Finding a wanted Debye temperature among crystals of four elements

In this section I look among 14 crystals of four elements for one whose Debye temperature is 398 K, to within 10 K. Each candidate was calculated in turn with SevenNet-0, using SevenNet. Earlier calculations provide the mean nearest-neighbour distance of every candidate, and I collect them here.

```
candidate          mean nearest-neighbour distance (Å)
Ti4Ru2CN (P-3m1)                                2.2580
KNaBi2O6 (R3)                                   2.2245
Mg2SiGeAs4 (I-4)                                2.4590
SnPbSO2 (P4/mmm)                                2.3404
ZrTaCN (R-3m)                                   2.2539
Fe2CoRhN (P4/mmm)                               2.0511
Hf2GeSnO8 (Pmmn)                                1.9958
AlGaAuSb3 (Imm2)                                2.6896
AlGaIn3P5 (R3m)                                 2.4604
HfTi2Nb2N5 (R3m)                                2.1739
Ca6GeSnO2 (Fm-3m)                               2.5943
CsTiSeO (Pmm2)                                  2.3466
Zn2Cd2SeS3 (P3m1)                               2.4404
MgHf2ZnO6 (R3)                                  2.0461
```

Among crystals of four elements, a larger mean nearest-neighbour distance has mostly gone together with a lower Debye temperature in earlier results, and I let this guide my choice.

1. The search starts with KNaBi2O6. Its Debye temperature is 254 K.
2. Too low. The next choice is therefore Hf2GeSnO8, with a smaller mean nearest-neighbour distance of 1.9958 Å. Its result is 492 K.
3. A linear estimate from the last two results places the target near a mean nearest-neighbour distance of 2.0861 Å. The closest remaining candidate is Fe2CoRhN (2.0511 Å), which gives 342 K.
4. The straight line through the previous two points meets the target at a mean nearest-neighbour distance near 2.0305 Å. I chose MgHf2ZnO6, at 2.0461 Å, as the nearest remaining candidate and found 396 K.

That matches the target of 398 K, and the search among the crystals is complete.